At which pressure does the minimum direct gap of Ge3Sn5O8 (Cm) reach 2.32 eV, within 0.02 eV? Calculations with HSE06@PBE in GPAW answer this. Before these calculations, the structures were relaxed with rev-vdW-DF2. The choice of setting is limited to 0, 0.5, 1 and 1.5 GPa.

The calculation at 0 GPa comes first. It gives 2.46 eV. The first run sat at an end of the range. Its value was too high. So only the settings on one side are left. We try 0.5 GPa next and get 2.42 eV. A linear estimate from the last two runs gives about 1.75 GPa. The closest setting we can use is 1.5 GPa. The result is 2.27 eV. A straight line through the last two runs reaches the target at about 1.17 GPa. The nearest available setting is 1 GPa. It gives 2.39 eV. The target 2.32 eV lies between the results for 1 GPa and 1.5 GPa. Neither result is within the tolerance. The closest is 1.5 GPa, with 2.27 eV. A straight line between the two results reaches the target at about 1.29 GPa.